We have 14 crystals of three elements and want the one whose minimum direct gap is 6.8 eV, give or take 0.1 eV. Each candidate is calculated separately with HSEsol in VASP. The crystal structures were relaxed beforehand with HSE06, not with the method used for these values.

Here are the candidates with their mean atomic mass, which is known beforehand.

| candidate | mean atomic mass (u) |
|---|---|
| Ca6SeS5 (P-62m) | 39.98 |
| BaCu2O2 (I4_1/amd) | 59.28 |
| V2Zn2O7 (C2/m) | 31.33 |
| Ba2HfSe4 (I4/mmm) | 109.86 |
| BiVO4 (I4_1/amd) | 53.99 |
| ZrGeO3 (cubic perovskite) | 42.37 |
| GeSiO3 (cubic perovskite) | 29.74 |
| TaNO (P2_1/c) | 70.32 |
| CaAl2O4 (P2_1/m) | 22.58 |
| Sr2HfSe4 (I4/mmm) | 95.66 |
| ZnSiAs2 (I-42d) | 60.83 |
| AgInTe2 (I-42d) | 119.47 |
| HfPb2Se4 (I4/mmm) | 129.82 |
| Mg6SeS5 (P-62m) | 32.09 |

Among crystals of three elements, a higher mean atomic mass has mostly gone together with a smaller minimum direct gap in earlier results, and we can use that to pick candidates.

1. The first candidate is Ca6SeS5, and its minimum direct gap comes out at 3.8 eV.
2. We are below the target, so I chose CaAl2O4, which has a lower mean atomic mass (22.58 u). The calculation gives 6.8 eV.

CaAl2O4 gives 6.8 eV, which meets the target of 6.8 eV, in two runs.